Among 11 crystals that contain aluminium, find one with a band gap of 6.21 eV to within 0.10 eV. Each candidate needs its own revPBE+D3(BJ) calculation in GPAW. Before these calculations, each crystal structure had been relaxed with PBEsol. The mean atomic mass of each candidate is known in advance. Here it is.

```
candidate,mean atomic mass (u)
Al5InAs3P3 (P1),47.3
AlAg (WC type),67.4
Al2BiAs (R3m),84.5
Al2Ga2AsPN2 (P1),40.9
AlGaAsN (Cm),46.4
Al2O3 (R-3c),20.4
Al2SbAs (R3m),62.7
Al4GaInN6 (Cm),31.4
Al5InAs5P (Cm),54.6
Al5Ga2InN8 (Cm),31.3
AlIn3O6 (R3),46.7
```

For crystals that contain aluminium, earlier results link mean atomic mass and band gap. Where the mean atomic mass is higher, the band gap is mostly smaller. That steers the search. First up is AlIn3O6, with a result of 1.90 eV. The value falls short. We choose Al2O3 next, since its mean atomic mass, 20.4 u, is lower. It gives 6.21 eV. So this crystal is the one sought. We stop here.